# Finding the pressure that gives HfNbN2 (Imma) the wanted mean nearest-neighbour distance

Calculations with UPET at the PET-OMat-S level are employed to determine the pressure at which the mean nearest-neighbour distance of HfNbN2 (Imma) equals 2.2163 Å within 0.0010 Å. Calculations are available only at 0, 2.5, 5 and 10 GPa, so the answer has to be drawn from these settings.

At 10 GPa, the initial calculation yields 2.2051 Å. The result so far was too low, and since pressure usually brings the atoms closer together, the next run used 5 GPa, which gave 2.2157 Å. This value is within the tolerance of the target, so no further runs were needed, and the search was complete after two runs.